Our goal is a surface energy of 1.752 J/m² for GaAlN2 (Pca2_1), within 0.001 J/m², and the setting we can change is the thickness of a film with (100) faces. We find it by running MACE-MPA-0 calculations in MACE. Only the following settings are open to us for calculations: 5.4, 8.2, 10.9 and 13.6 Å. Any answer must come from one of these.

We begin at 8.2 Å. This first run gives 1.737 J/m². This is too low. From one run alone we cannot tell which way to move, so a second run is made at 5.4 Å. It gives 1.643 J/m². The value got worse, which means we went in the wrong direction. We next run at 13.6 Å, on the opposite side, and get 1.752 J/m². This is close enough to the target of 1.752 J/m², so the search ends after three runs.